### Finding the share of O replaced by S that gives Mg2ZnCdO4 (Pm) a target volume per atom

I searched for the share of O replaced by S that gives Mg2ZnCdO4 (Pm) a volume per atom of 16.55 Å³, accepting a deviation of 0.50 Å³. All runs used PBEsol with GPAW. No settings other than 0, 25, 50, 75 and 100 % can be used for the runs.

At 100 %, the calculation gives 22.21 Å³.

With the first run at the end of the available range giving a value that is too high, all remaining settings lie on one side of it. Of these, 50 % is tried next and gives 16.87 Å³. This agrees with 16.55 Å³ within the tolerance, so no further runs are needed.